### Lattice parameter c of Cd2SeS (P3m1) against share of Se replaced by Te, aiming for a target value

Runs with PBE in GPAW are used to pin down the share of Se replaced by Te at which the lattice parameter c of Cd2SeS (P3m1) equals 7.218 Å, to within 0.020 Å. Worth bearing in mind that runs are limited to 0, 33.3, 66.7 and 100 %.

We begin at 100 %, which gives 7.252 Å. As the opening run used the end-most setting and the result was too high, the search can only go one way from here. 66.7 % gave 7.161 Å. No setting hits the target. 66.7 % and 100 % are neighbours and 7.218 Å lies between their results, but neither is within the tolerance. Closest is 100 % at 7.252 Å. A straight line between the two reaches 7.218 Å at about 88 %.